Adjusting the pressure to reach a target lattice parameter c in SrLi2SiO4 (P3_121)

The question was at which pressure the lattice parameter c of SrLi2SiO4 (P3_121) comes to 12.1319 Å, within 0.0200 Å. I answered it by calculations with PBEsol in VASP. As it stands, we can compute results at 0, 5, 10 and 15 GPa and at no other settings.

I began at 15 GPa, which gave 12.0002 Å. With the result too low, I relied on the fact that pressure usually shortens the lattice parameters. That points towards 5 GPa, which gave 12.2557 Å.

A linear estimate from the last two runs places the target at about 9.8 GPa. I ran the nearest available setting, 10 GPa, and obtained 12.1179 Å. With this result the target is met within the tolerance, after three runs.